Search for the biaxial strain in the (001) plane that gives Zn2CdO3 (Cmc2_1) a target in-plane stress

At which biaxial strain in the (001) plane does Zn2CdO3 (Cmc2_1) have an in-plane stress of -1.9 GPa? A deviation of up to 0.3 GPa is accepted. The search uses PBE calculations run in VASP 6.6.1. Calculations can be performed at -2, -1, +1 and +2 % and at no other setting.

A first run at -2 % gives -3.4 GPa. Status: the value is too low. Known relation: more stretching needs more tensile stress. Next setting: -1 %. Result: -1.7 GPa. The condition is fulfilled. No further runs are needed.